Calculations with PBEsol in VASP were used to determine the biaxial strain in the (100) plane at which the in-plane stress of LuMnHg2 (P4/mmm) reaches -0.941 GPa, within 0.200 GPa. No settings other than -2, -1, +1 and +2 % were considered in the calculations.

The value obtained in the first run, at -2 %, is -1.744 GPa. The next run used +1 %, which gave 0.979 GPa. This setting was chosen on the side indicated by physics, since more stretching needs more tensile stress and the preceding value was too low. The target is estimated at about -1.1 % by a straight line through the two latest runs. The nearest setting that can be used is -1 %, and it gives -0.979 GPa. The target -0.941 GPa is thereby reached within the tolerance, and no further runs were made.

A complete record of the runs, arranged in the order in which they were made, is given in the table below.

```
strain (%)  in-plane stress (GPa)
-2                         -1.744
1                           0.979
-1                         -0.979
```